PBE+D3(BJ) calculations in CP2K are used to find the biaxial strain in the (001) plane at which the mean nearest-neighbour distance of AlBAs2 (P-4m2) equals 2.241 Å to within 0.002 Å. Runs are available at -1, 0, +1 and +2 % and at no other settings.

The first run, at 0 %, gives 2.219 Å. The value obtained so far is too low. Since stretching a crystal usually moves its atoms apart, the next run uses +1 %, which gives 2.230 Å. Fitting a straight line through the last two runs, we expect the target near +2.0 %. The closest setting available is +2 %, and there the result is 2.242 Å. That is within the tolerance, and the search stops here, after three runs in total.